We search for the biaxial strain in the (100) plane that brings the effective hole mass of WMoS4 (Cm) to 0.786 mₑ ± 0.008 mₑ, using GFN1-xTB in tblite. No settings other than -3.6, -2.4, -1.2 and 0 % can be run.

The search begins at 0 %, with a result of 0.757 mₑ.

Since the first run, at the extreme setting, came out too low, the search can only move in one direction. −1.2 % comes next and gives 0.790 mₑ.

This meets the target within the tolerance, which ends the search.

The interpolated setting for exactly 0.786 mₑ is about −1.05 %.